Screening crystals of space group P3m1 by Debye temperature

Here the task is to find, among 14 crystals of space group P3m1, a crystal whose Debye temperature is 571.81 K, with a tolerance of 20.00 K. Each candidate is calculated separately with PET-OMAD-S, running UPET.

The table below lists the mean nearest-neighbour distance of every candidate, taken from earlier calculations.

```
candidate,mean nearest-neighbour distance (Å)
WMoSi2C4,1.93
CaGaSnH,2.15
MgCd2Te2Se,2.71
Zr2Ta2CN,2.20
AlInBi2,2.80
GaInB2N4,1.70
ZnCd2Se3,2.54
ZnCd2S3,2.42
CdSn2Se2S,2.85
YAlO3,1.96
ZnCd2Te3,2.72
HfWC,2.17
Cd2HgSeS2,2.55
MgGeN2,1.88
```

Among crystals of space group P3m1, a larger mean nearest-neighbour distance has mostly gone with a lower Debye temperature in earlier results, so I let that steer the search. Starting with Cd2HgSeS2, I get 179.83 K. That is too low, so I turn to a crystal with a smaller mean nearest-neighbour distance: GaInB2N4, at 1.70 Å. It gives 581.19 K. The result lies within the tolerance of the target, which makes this the crystal I wanted.